## Following the volume per atom of Hg2SeS (P3m1) as the biaxial strain in the (0001) plane changes, up to the target value

Using PBE in CP2K, we look for the biaxial strain in the (0001) plane that brings the volume per atom of Hg2SeS (P3m1) to 28.89 Å³, within 0.04 Å³. Now, runs can be done at -2.25, -1.5, -0.75 and 0 %, but not at any other setting.

Our opening run at 0 % yields 29.13 Å³. The value so far is too high, and since stretching a crystal usually gives it more volume, the next setting to try is −0.75 %, which gives 28.87 Å³. That result is within the tolerance, and the search ends.